**Pressure required for a target density in SiO2 (rutile)**

The question was at which pressure the density of SiO2 (rutile) reached 4.20 g/cm³, within 0.01 g/cm³. It was answered with PBE calculations in the unnamed code. Runs were available for -2, -1, 0, 0.9, 2.1, 4.5, 9, 15 and 22.5 GPa, and only for these.

A first run was made at 0 GPa. It gave 4.13 g/cm³.

2.1 GPa was run next and gave 4.17 g/cm³. It lay on the side indicated by physics, since pressure raises the density and the value so far had been too low.

From the last two runs, a linear estimate placed the target near 3.68 GPa. Since 4.5 GPa was the closest available setting, it was used, giving 4.20 g/cm³.

This lay close enough to 4.20 g/cm³, and the search was ended after three runs.